# Finding the biaxial strain in the (001) plane at which Ca3PbF8 (Pm-3m) reaches a target static permittivity

The question: at which biaxial strain in the (001) plane does the static permittivity of Ca3PbF8 (Pm-3m) reach 11.01, within 0.06? We answer it with r2SCAN calculations in the unnamed code. The available settings are -0.8, 0, +0.8 and +1.6 %. No other values can be run.

First run: 0 %. Result: 10.15. That is below the target. A single run cannot tell the direction, so we also try +0.8 %. It gives 10.54. The last two runs define a straight line. It meets the target at roughly +1.76 %. At +1.6 %, the nearest setting, we get 11.00. The tolerance is met, and no further run is needed.